### Tuning the volume per atom of Re (hcp) through the biaxial strain in the (0001) plane

The aim of this part of the work was to locate the biaxial strain in the (0001) plane for which the volume per atom of Re (hcp) equals 14.316 Å³ within a tolerance of 0.050 Å³. The calculations were carried out with PBEsol in VASP 6.6.1. Since runs are possible only at -2.4, -1.2, 0, +1.2 and +2.4 %, the answer is restricted to these values.

At 0 %, the initial run gives 14.558 Å³. It is known that stretching a crystal usually gives it more volume. As the current result was too high, this pointed to -1.2 % as the next setting, and the run there gave 14.319 Å³. This is close enough to the target of 14.316 Å³ to fall within the tolerance, which ended the search.